### Locating a desired band gap among crystals that contain aluminium

This search covered 14 crystals that contain aluminium and sought a band gap of 0.753 eV, within 0.100 eV. Each candidate was calculated individually with LDA using GPAW.

The mean nearest-neighbour distance of each candidate, known from earlier calculations, is listed below.

| candidate | structure | mean nearest-neighbour distance (Å) |
|---|---|---|
| Al3InSb4 | P-4m2 | 2.6601 |
| AlAuO2 | R-3m | 1.9573 |
| TaAlSi2O8 | I-4m2 | 1.6796 |
| Al4SeS3 | P3m1 | 2.3308 |
| Al3Ru2 | I4/mmm | 2.5209 |
| Al3Ga5Se8 | P3m1 | 2.4384 |
| GaAl3N4 | P-4m2 | 1.8926 |
| BaSrNbAlO6 | F-43m | 2.0945 |
| ScAl2Ni | P4/mmm | 2.7155 |
| Al7Ir | Cmmm | 2.7133 |
| Ta2NbAl9 | C2/m | 2.6820 |
| AlCdS2Cl | P2/m | 2.4117 |
| Al2Re | P6_3/mmc | 2.5082 |
| Al2NiOs | P4/mmm | 2.5234 |

The selection relied on a trend observed earlier for crystals that contain aluminium: where the mean nearest-neighbour distance was larger, the band gap was mostly smaller. The search started with Al7Ir and obtained 0.000 eV. The result fell short of the target, so a candidate with a smaller mean nearest-neighbour distance was calculated next. For Al3Ru2, with 2.5209 Å, the result was 0.000 eV. This result was too low, so a crystal with a smaller mean nearest-neighbour distance was taken next: Al4SeS3, with 2.3308 Å, gave 1.127 eV. Drawing a straight line through the last two results gave an estimated mean nearest-neighbour distance of about 2.3939 Å. The closest remaining candidate was AlCdS2Cl, with 2.4117 Å, which gave 1.259 eV. Contrary to the guiding tendency, the result for AlCdS2Cl moved away from the target. Factors other than the mean nearest-neighbour distance evidently played a role, and the search continued. To lower the result, we selected Al2Re, whose mean nearest-neighbour distance of 2.5082 Å was larger, and obtained 0.000 eV. A straight line through the last two results placed the target at a mean nearest-neighbour distance of about 2.4505 Å. Of the remaining candidates, Al3Ga5Se8 came closest, with 2.4384 Å, and gave 0.810 eV. This crystal was accordingly the one sought, and no further candidates were examined after six runs.